I want the biaxial strain in the (001) plane at which CoNiSb6 (C2/m) has a mean nearest-neighbour distance of 2.542 Å, to within 0.002 Å. The runs are PBEsol calculations in SIESTA. My calculations are restricted to -2, -1, 0, +1 and +2 %, so the answer has to come from those runs.

At 0 % the first run gives 2.533 Å.
The last result is too low, and stretching a crystal usually moves its atoms apart. I therefore chose +2 % as the next setting. Result: 2.552 Å.
The linear estimate from the last two runs is about +0.9 %. Nearest setting available: +1 %. Result: 2.543 Å.
That is inside the tolerance, and I need no further runs.